For MnFeNi5Pd (Immm), the biaxial strain in the (010) plane is varied until the volume per atom is 11.96 Å³ within 0.03 Å³. Each run is a MACE-MPA-0 calculation in MACE 0.3.16. The settings open to us are limited to -1.2, 0, +1.2 and +2.4 %.

Starting at -1.2 %: 11.79 Å³. Current result too low, and stretching a crystal usually gives it more volume, so the search moves to +1.2 %. Result: 12.15 Å³. A linear estimate from the last two runs points to about -0.1 %. The closest available setting, 0 %, gives 11.96 Å³. The run at 0 % gives 11.96 Å³, which meets the target. Total: three runs.